Solution: choosing among crystals that contain tantalum by effective hole mass

Out of 13 crystals that contain tantalum, we want the one with an effective hole mass of 0.539 mₑ, within 0.060 mₑ. Calculations use PBEsol in the unnamed code and treat one candidate at a time.

The band gap of every candidate is already known from previous calculations. The values are collected here:

```
candidate      structure  band gap (eV)
Li4TaNbVBiO12         R3           1.63
Li2TaNbO6         P4/mmm           1.64
TaCu3SeS3            R3m           1.77
ScTa3O9             Pnma           2.72
LaTaO4              Pbca           2.57
YTaO4               P2_1           3.12
LiTa2AgSe6            R3           0.47
Li2TaNbSe6            R3           0.49
Ta2ZnCd3N6          C2/m           0.94
LaTaPb2O6           I4/m           1.50
ScZrTaO6          P4_2nm           3.32
TaNbBi2O8             P2           2.39
YTaO4              P-4m2           2.37
```

For crystals that contain tantalum, earlier results suggest a simple rule: a larger band gap usually means a larger effective hole mass. We let this rule steer the search.

The first calculation, for ScZrTaO6, gives 2.048 mₑ.

The value exceeds the target, so LaTaPb2O6, with a smaller band gap of 1.50 eV, comes next and gives 0.638 mₑ.

The value exceeds the target. Next is Li2TaNbSe6, with a smaller band gap, namely 0.49 eV. The calculation gives 0.347 mₑ.

The linear estimate through the last two points is a band gap of about 1.16 eV. We calculate Ta2ZnCd3N6, whose band gap of 0.94 eV is closest, and get 0.537 mₑ.

The search ends here, since this is the crystal we wanted.